For Si2GeN4 (P2_1/m), the question was at which biaxial strain in the (100) plane its band gap would equal 5.61 eV, within 0.02 eV. It was answered with PBE0@PBE calculations run in GPAW. All crystal structures came from an earlier relaxation with PBE. Runs were possible only at -0.5, 0, +0.5 and +1 %.

The first run, at 0 %, gave 5.73 eV.

The result lay above the target, and a second point was needed to find the direction. At +1 % the value was 5.51 eV.

A straight line through the last two runs reached the target at about +0.55 %. The nearest available setting was +0.5 %, which gave 5.62 eV.

Since this lay within the tolerance, the search was complete.